The question is which biaxial strain in the (0001) plane gives Zn3HgTe2S2 (P3m1) a volume per atom of 24.668 Å³, with a tolerance of 0.030 Å³. Runs with PET-OMAD-S in UPET 0.3.1 settle it. The calculations cover only the settings -1.5, -1, -0.5 and 0 %.

We begin at 0 % and obtain 24.840 Å³.

The value so far is too high. Since stretching a crystal usually gives it more volume, the next run moves to -1 %, which gives 24.499 Å³.

A linear estimate from the last two runs places the target near -0.50 %. We run at -0.5 %, the closest available setting, and obtain 24.670 Å³.

The value falls within the tolerance, which concludes the search.